This search looks for the pressure at which the lattice parameter c of Sr2ZrSnO6 (P4/mmm) comes to 8.1189 Å, to within 0.0070 Å. PBE calculations, run in GPAW 26.7.0. The available settings are 0, 3, 6 and 9 GPa, and no others can be run.

Run 1: 0 GPa, result 8.2218 Å.

Current result: too high. Because pressure usually shortens the lattice parameters, 6 GPa is the setting to try next. The run gives 8.1236 Å.

This result is close enough to 8.1189 Å, and the search ends.